We look for a crystal among 14 crystals of two elements with a density of 4.4 g/cm³. A deviation of up to 0.2 g/cm³ is accepted. Each candidate is calculated separately with VASP 6.6.1 at the PBE level.

The mean atomic mass is already known for every candidate. It is listed below.

| candidate | structure | mean atomic mass (u) |
|---|---|---|
| C4N | Cmmm | 12.4 |
| CsRh2 | P4/nmm | 112.9 |
| Si4Cl | P1 | 29.6 |
| NaH2 | P-6m2 | 8.3 |
| InB3 | R-3 | 36.8 |
| AlIn2 | P4/mmm | 85.5 |
| BiTe4 | Im-3m | 143.9 |
| Li3Ti | Cu3Au type | 17.2 |
| BeH2 | P6_422 | 3.7 |
| Ru2C | Pbcn | 71.4 |
| Mg3O | P4/mmm | 22.2 |
| Zn2N | P3m1 | 48.3 |
| RbS3 | I4/mmm | 45.4 |
| TeF | zinc blende | 73.3 |

Among crystals of two elements, a higher mean atomic mass mostly goes with a higher density. This comes from earlier results. It helps us pick the next candidate. For Mg3O, the first candidate, we get 2.1 g/cm³. Too low. We move to a higher mean atomic mass and try Zn2N (48.3 u). The result is 5.5 g/cm³. A linear estimate from the last two points suggests a mean atomic mass near 39.9 u. The closest remaining crystal is InB3, at 36.8 u. The result is 4.4 g/cm³. This crystal meets the target of 4.4 g/cm³ within the tolerance. We stop here, after three runs.